The question was at which uniaxial strain along x the shortest interatomic distance of GaN (wurtzite) reached 1.954 Å, within 0.001 Å. We answered it with PBE calculations in the unnamed code. Runs were possible only at -2.4, -1.8, -1.2, -0.6 and 0 %.

At 0 %, the first run gave 1.967 Å. The current value was too high. The next step followed from the fact that stretching a crystal usually moves its atoms apart. We chose -1.2 %. It gave 1.957 Å. Fitting a straight line to the last two points gave about -1.56 %. At -1.8 %, the nearest available setting, the value was 1.952 Å. The search ended without a match. -1.8 % and -1.2 % sat next to each other, and the target of 1.954 Å lay between their results. Both missed the tolerance. -1.8 % was closer and gave 1.952 Å. Straight-line interpolation placed the target near -1.56 %.